The goal here is to find, among 11 crystals that contain magnesium, one with a band gap of 1.02 eV, within 0.07 eV. Candidates were calculated one after another with PBE in GPAW 26.7.0 with local orbitals. The geometries used here come from an earlier relaxation with PBEsol, not with the method that produced the tabulated values.

For each candidate the mean atomic mass is already known. It is listed here.

<table>
<tr><th>candidate</th><th>mean atomic mass (u)</th></tr>
<tr><td>Mg3ZnGe4Te12 (Pm)</td><td>98.0</td></tr>
<tr><td>MgZnHg2Se4 (I-42m)</td><td>100.8</td></tr>
<tr><td>Mg3Zn2CdSe6 (P3m1)</td><td>65.8</td></tr>
<tr><td>MgZnGe2Te6 (Pm)</td><td>100.1</td></tr>
<tr><td>NaMgAs (P4/nmm)</td><td>40.7</td></tr>
<tr><td>MgScAg2 (Heusler)</td><td>71.3</td></tr>
<tr><td>MgZnSe2 (P3m1)</td><td>61.9</td></tr>
<tr><td>Mg3Cd3TeS5 (P3m1)</td><td>58.2</td></tr>
<tr><td>MgGeTe3 (Pm)</td><td>95.9</td></tr>
<tr><td>Mg4TeSe3 (Cm)</td><td>57.7</td></tr>
<tr><td>Mg3BiAs2P (P-6m2)</td><td>66.1</td></tr>
</table>

Among crystals that contain magnesium, a higher mean atomic mass has mostly gone with a smaller band gap in earlier results, and the search uses this.

A first calculation for MgGeTe3 yields a band gap of 0.19 eV.

Below the target, so the search turns to a lower mean atomic mass. For MgScAg2, with a mean atomic mass of 71.3 u, the result is 0.00 eV.

With MgScAg2 the value went the wrong way, contrary to the rule of thumb. Clearly the mean atomic mass does not decide everything, and the search goes on. Since the value is too low, the next candidate should have a lower mean atomic mass. That is NaMgAs, at 40.7 u, and it yields 1.00 eV.

That settles it. This crystal is the one looked for, after three runs in total.